Our task is to find the strain along [1-100] under uniaxial stress that brings the uniaxial stress of Zr2NiPtSn2 (R3m) to -5.4 GPa, within 0.5 GPa. Each trial is a calculation with PBE, run in VASP 6.6.1. The available settings are limited to -3, -1.5, +1.5 and +3 %. Other settings cannot be computed.

The first run, at +3 %, gives 4.7 GPa. Here the result is too high. Since more stretching needs more tensile stress, we can tell where to look rather than guess. The next run uses +1.5 %, and it yields 2.4 GPa.

A linear estimate from the last two runs puts the target at about -3.6 %. The closest setting we can use is -3 %, and it gives -5.2 GPa. The result lies within the tolerance, so no further runs are needed.